**Searching crystals of space group I-42m for a wanted effective electron mass**

Among 8 crystals of space group I-42m, we look for an effective electron mass of 0.17 mₑ. A deviation of up to 0.01 mₑ is accepted. Candidates are calculated one by one with N12, using VASP. The table lists the band gap for each candidate. These values come from earlier calculations.

```json
[
  {"candidate": "LiAlCd2Se4", "band gap (eV)": 1.7},
  {"candidate": "Mg2InAgSe4", "band gap (eV)": 1.3},
  {"candidate": "Ca2InAgSe4", "band gap (eV)": 1.4},
  {"candidate": "MgCu2GeSe4", "band gap (eV)": 0.3},
  {"candidate": "LiCu2SbS4", "band gap (eV)": 0.5},
  {"candidate": "AlCd2AuSe4", "band gap (eV)": 0.3},
  {"candidate": "AlCd2AgSe4", "band gap (eV)": 0.9},
  {"candidate": "NaCu2SbS4", "band gap (eV)": 0.7}
]
```

Earlier results for crystals of space group I-42m show that a larger band gap mostly goes with a larger effective electron mass. This guides the choice.

First candidate: AlCd2AgSe4. Result: 0.10 mₑ. The result is below the target. Next: a crystal with a larger band gap, namely Mg2InAgSe4 (1.3 eV). Result: 0.14 mₑ. From a straight line through the two most recent points, a band gap of about 1.6 eV is expected to meet the target. Among those left, LiAlCd2Se4 (1.7 eV) is nearest, and its result is 0.17 mₑ. The result is within the tolerance of the target. We have found the crystal.